For AlGa2As3 (P3m1), the thickness of a film with (11-20) faces is varied until the ionisation energy comes to 5.458 eV within 0.010 eV. Method: HSE06@PBE, program: GPAW 26.7.0. Relaxation of the structures had been done with PBE in advance. The available settings are limited to 4.1, 6.1, 8.1 and 10.2 Å.

The search begins at 4.1 Å, which gives 5.758 eV. 6.1 Å was chosen next, because the first run, made at one end of the range, had given a value that was too high and left settings on only one side. It gave 5.524 eV. The value moved toward the target without reaching it. At 8.1 Å, further along, 5.492 eV is obtained. The last step went the right way but not far enough, so 10.2 Å is tried next. It gives 5.456 eV. This falls within the tolerance, so no further settings were tried.